The task: find the pressure at which HfRh3 (Cu3Au type) has a mean nearest-neighbour distance of 2.7264 Å, to within 0.0040 Å. Each run is a PET-OMat-S calculation in UPET. Only the settings 0, 5, 10, 15 and 20 GPa are available for runs.

The first run, at 0 GPa, gives 2.7847 Å. The current value is too high. Since pressure usually brings the atoms closer together, we choose 10 GPa, and the result is 2.7460 Å. A linear estimate from the last two runs points to about 15.1 GPa, so we run at 15 GPa, the closest setting, and get 2.7289 Å. That meets the target: 15 GPa gives 2.7289 Å, after three runs.